Among 13 crystals that contain yttrium, one with a degree of spin polarisation near the Fermi level of 31.26 %, to within 4.00 %, is sought. Each candidate is calculated in turn with r2SCAN in the unnamed code. Structures used here come from an earlier relaxation with PBEsol. Below, each candidate is listed with its known mean atomic mass.

```
candidate  structure  mean atomic mass (u)
Y2CrCoO6       P-6m2                 38.47
Y2Mn2AlSb       Amm2                 72.74
Y2AlCoO6       P-6m2                 35.97
YCo2Pb2       I4/mmm                124.23
YMnAl         P4/nmm                 56.94
Y2CoNiO6       P-6m2                 39.14
Y2MnCrO6       P-6m2                 38.07
YMn2GeC         Cmcm                 56.68
LaYCo2O6       P-3m1                 44.17
YMnSi         P4/nmm                 57.31
GdY5            Amm2                100.30
YScFe4         F-43m                 59.54
LaYV2O6        P-3m1                 42.57
```

Earlier results for crystals that contain yttrium show that those with a higher mean atomic mass mostly have a lower degree of spin polarisation near the Fermi level. This trend guided the choice of candidates.

A first calculation for Y2MnCrO6 yields 100.00 %. This is too high, so a crystal with a higher mean atomic mass is next: GdY5, at 100.30 u. It gives 5.19 %. Linear estimation places the target at a mean atomic mass near 83.19 u. Among the candidates left, Y2Mn2AlSb lies nearest, at 72.74 u, and its result is 28.94 %. The crystal matches the target of 31.26 %. The search ends after three runs.